The aim here is to find the pressure at which the mean nearest-neighbour distance of Sr2ZrTiO6 (I4/m) reaches 2.087 Å, within 0.001 Å. This is done with calculations using PBEsol in VASP. No settings other than 0, 1.5, 3 and 6 GPa can be used in the calculations.

The value at 0 GPa, the first setting tried, is 2.099 Å. Because pressure usually brings the atoms closer together, and the value at this point is too high, it makes sense to move to 1.5 GPa. This run gave 2.093 Å. Drawing a straight line through the last two results puts the target at about 3.0 GPa. The closest available setting is 3 GPa, and there the value is 2.087 Å. Since this lies within the tolerance, no further runs are needed.

The following table gathers every run from this section, listed in the order they were made.

| pressure (GPa) | mean nearest-neighbour distance (Å) |
|---|---|
| 0 | 2.099 |
| 1.5 | 2.093 |
| 3 | 2.087 |